The biaxial strain in the (001) plane is varied until the volume per atom of GaSb (zinc blende) comes to 29.012 Å³, within 0.040 Å³. The runs use PET-MAD-S 1.6+D3(BJ) in UPET 0.3.1. Only -1, 0, +1 and +2 % are possible as settings for the runs.

At 0 %, the first value is 28.414 Å³. So far the result is too low. It is known that stretching a crystal usually gives it more volume. This points to +1 % as the next setting, which gives 28.701 Å³. A straight line through the last two runs reaches the target at about +2.1 %. The nearest available setting is +2 %, which gives 28.988 Å³. That lies within the tolerance around the target of 29.012 Å³. The search stops here.